The task is to find, among 12 crystals that contain hafnium, a crystal whose mean nearest-neighbour distance is 2.6925 Å within 0.0300 Å. Each candidate is calculated in turn with PET-OMat-S, using UPET. The table below lists the mean atomic mass of every candidate, known beforehand.

\begin{tabular}{lrr}
\hline
candidate & structure & mean atomic mass (u) \\
\hline
HfNbN2 & C2/m & 74.85 \\
Hf3As4 & I-43d & 119.31 \\
HfCrSiC & R3m & 67.65 \\
Hf4Si3Ge & P2/m & 108.86 \\
HfTiCrN3 & Imm2 & 53.40 \\
HfTi2VO8 & P-4m2 & 37.76 \\
HfCo6Si2Ge4 & P-6m2 & 67.60 \\
HfSi4C5 & R3m & 35.09 \\
HfSiGe2 & P-4m2 & 87.96 \\
HfSi4Ge2C3 & I-4m2 & 47.21 \\
HfPdSn & half-Heusler & 134.54 \\
Hf8Al4CN3 & P-3m1 & 99.37 \\
\hline
\end{tabular}

For crystals that contain hafnium, earlier results link mean atomic mass and mean nearest-neighbour distance: where the mean atomic mass is higher, the mean nearest-neighbour distance is mostly larger. This trend guides the choice.

The calculation for HfSi4C5, the first candidate, gives 1.9261 Å.

This is too low, so the next candidate has a higher mean atomic mass: Hf4Si3Ge, at 108.86 u. It gives 2.7036 Å.

The match is within the tolerance, so the search over crystals is complete.